**Search over strain along [0001] under uniaxial stress for a chosen minimum optical phonon frequency of ScInN2 (R-3m)**

Using PBE in VASP, I search for the strain along [0001] under uniaxial stress that gives ScInN2 (R-3m) a minimum optical phonon frequency of 117 cm⁻¹, with a tolerance of 1 cm⁻¹. Only the following settings can be used for a run: -0.75, 0, +0.75 and +1.5 %.

Starting at +0.75 %, I get 121 cm⁻¹. That is too high, and one run does not tell me which way to go, so I make a second run at +1.5 %. It gives 117 cm⁻¹. The value is within the tolerance, which completes the search in two runs.